The question for InCuO2 (P4mm) is at which pressure its Fermi velocity reaches 5.26 ×10⁵ m/s, within 0.06 ×10⁵ m/s. We answer it with PBE calculations in VASP. It is worth keeping in mind that the runs are limited to a fixed set of settings, namely 0, 2, 4 and 8 GPa.

We start at 0 GPa and obtain 4.88 ×10⁵ m/s. Since the first run, made at the end of the range, gave a value that was too low, every setting that could raise it lies on the same side. We take 2 GPa next and find 5.27 ×10⁵ m/s. Since this lies within the tolerance, no further runs are needed. In total the search took two runs. Interpolating between the calculated points gives about 1.95 GPa as the setting for exactly 5.26 ×10⁵ m/s.